The question was at which pressure the lattice parameter b of AlB5N6 (Cm) would be 2.5769 Å, with a tolerance of 0.0020 Å. It was answered by runs with LDA in VASP. The runs were restricted to the following settings: 0, 4, 8 and 16 GPa.

The run at 8 GPa came first and gave 2.5952 Å. The value so far was too high. Since pressure usually shortens the lattice parameters, the next run used 16 GPa, which gave 2.5769 Å. The target was reached at 16 GPa, where the result was 2.5769 Å. In total, two runs were made.